**Screening of crystals that contain indium for a target elastic constant C12**

Which of 8 crystals that contain indium has an elastic constant C12 of 46.4 GPa, within 3.0 GPa? Candidates were calculated one at a time using PBE in the unnamed plane-wave code.

The volume per atom of each candidate was already known from earlier calculations and is listed below.

```
candidate     structure  volume per atom (Å³)
Al3GaIn2Sb6        P3m1                 32.16
In2Ag2IBr2Cl       P4mm                 37.58
In3BAs2P2           R3m                 24.12
Ga2In3N5            R3m                 14.33
ScZn4InO7      P6_3/mmc                 12.78
YIn2BN4          I4/mmm                 12.67
GaIn3N4           P-43m                 14.90
Al2GaIn2P5          R3m                 23.01
```

The candidates were ordered using a trend found in earlier results for crystals that contain indium: those with a larger volume per atom mostly had a lower elastic constant C12. Run one was done for Ga2In3N5 and gave 89.1 GPa. Too high. The next candidate, In3BAs2P2, had a larger volume per atom (24.12 Å³) and gave 46.3 GPa. This crystal matched the requirement, and the search ended after two runs.